Finding the strain along [100] under uniaxial stress that gives NbAlRu2 (P4/mmm) the wanted volume per atom

The question for NbAlRu2 (P4/mmm) is at which strain along [100] under uniaxial stress its volume per atom reaches 14.872 Å³, within 0.010 Å³. I am answering it with MACE-MPA-0 calculations in MACE 0.3.16. My runs are restricted to -1.2, 0, +1.2 and +2.4 %.

At 0 % I get 14.945 Å³.

The value so far was too high. Since stretching a crystal usually gives it more volume, I moved to -1.2 %, on the side this points to, and obtained 14.868 Å³.

That is close enough to the target of 14.872 Å³, and the search ends here.

From interpolation between the runs, I put the exact point for 14.872 Å³ at about -1.14 %.